The uniaxial stress of BaSnO3 (cubic perovskite) is calculated at several values of strain along [001] under uniaxial stress with r2SCAN in VASP, until it reaches −2.587 GPa to within 0.200 GPa. Runs can be carried out at -1, -0.5, +0.5 and +1 %, and nowhere in between.

Starting at −0.5 %, the result is −1.283 GPa. At this stage the result is too high. It is known that more stretching needs more tensile stress, so the search moved to −1 %, which gave −2.630 GPa. That is close enough to the target of −2.587 GPa, and the search stops after two runs.